We look for the biaxial strain in the (001) plane at which MgZnCdO3 (Cm) has a volume per atom of 13.38 Å³ (to within 0.01 Å³), using PBEsol in VASP 6.6.1. Runs can be performed at 0, +0.5, +1 and +1.5 %, but not at any intermediate setting.

At +1 %, the first result is 13.34 Å³.

The value we have is too low, and stretching a crystal usually gives it more volume. This places the next run at +1.5 %, which returns 13.38 Å³. This is within the tolerance, so the search ends here after two runs.